The pressure is sought at which the Fermi velocity of Al2NiRh (P4/mmm) comes to 4.69 ×10⁵ m/s, to within 0.01 ×10⁵ m/s. Runs use PBE with GPAW. The answer is limited to the computed settings, which are 0, 1.5, 3, 4.5 and 6 GPa.

The search begins at 0 GPa with a result of 4.60 ×10⁵ m/s.

Because the first run, at the end of the range, gave too low a value, all remaining candidates lie on one side. The next is 1.5 GPa, with a result of 4.63 ×10⁵ m/s.

The last two results, joined by a straight line, point to about 4.5 GPa. At 4.5 GPa, the nearest setting, the result is 4.69 ×10⁵ m/s.

This value is close enough to 4.69 ×10⁵ m/s, so no further runs are needed. Total: three runs.